**Setting the lattice parameter c of Ti3NbO8 (C2/m) by varying the share of Ti replaced by Ta**

Sought: the share of Ti replaced by Ta that brings the lattice parameter c of Ti3NbO8 (C2/m) to 4.66 Å, within 0.01 Å. Each run uses PBEsol in VASP 6.6.1. The choice is limited to 0, 33.3, 66.7 and 100 %, since calculations are possible at these settings and at no others.

A first run at 33.3 % yields 4.72 Å. Too high, but the direction is not yet clear from a single run. A second run at 0 % gives 4.66 Å. This is within the tolerance. The search is complete after two runs.